Which of 11 crystals that contain rubidium has an effective electron mass of 0.291 mₑ, within 0.030 mₑ? We calculate the effective electron mass with PBEsol in CP2K, one candidate at a time. The geometries are those relaxed beforehand with r2SCAN. From earlier calculations, the candidates have the following band gaps:

| candidate | structure | band gap (eV) |
|---|---|---|
| Rb3W2Cl9 | P6_3/mmc | 1.24 |
| Rb4SiO4 | P-1 | 2.58 |
| Rb2AgBiCl6 | Fm-3m | 1.58 |
| Rb2Au2I5Cl | Cm | 0.64 |
| Rb2Au2I3Cl3 | P1 | 0.37 |
| Rb4GeO4 | P-1 | 2.50 |
| RbKNb2O6 | R3m | 2.43 |
| Rb2InAgCl6 | Fm-3m | 0.78 |
| Rb2TiCu2S4 | P4_2/mcm | 1.57 |
| RbAuCl3 | C2/m | 0.80 |
| Rb2Au2ICl5 | P1 | 0.55 |

The choice follows a trend seen in earlier results for crystals that contain rubidium. Those with a larger band gap mostly have a larger effective electron mass.

For Rb3W2Cl9, the first candidate, the calculation gives 7.464 mₑ. That is too high, so the next candidate has a smaller band gap: Rb2Au2I3Cl3, at 0.37 eV. It gives 0.145 mₑ. By a straight line through the last two results, the target lies near a band gap of 0.39 eV. Closest among those left is Rb2Au2ICl5 with 0.55 eV, and it gives 0.195 mₑ. A straight line through the last two results puts the target at a band gap of about 0.90 eV. Of the remaining candidates, RbAuCl3 comes closest (0.80 eV) and gives 0.303 mₑ. This crystal is the one the search looks for, and the search ends after four runs.